Goal: find the biaxial strain in the (001) plane at which the density of La3TiAl2O9 (Cmmm) reaches 6.30 g/cm³, within 0.01 g/cm³. Calculated with SevenNet-0 in SevenNet. The available settings are -0.8, 0, +0.8 and +1.6 %. Nothing in between can be run.

Initial setting 0 %. Got 6.35 g/cm³. Value too high at this point. Stretching a crystal usually lowers its density, so we try +1.6 % next. The run gives 6.24 g/cm³. From a straight line through the last two results: about +0.73 %. Nearest setting, +0.8 %, gives 6.30 g/cm³. This is within the tolerance of the target. The search ends.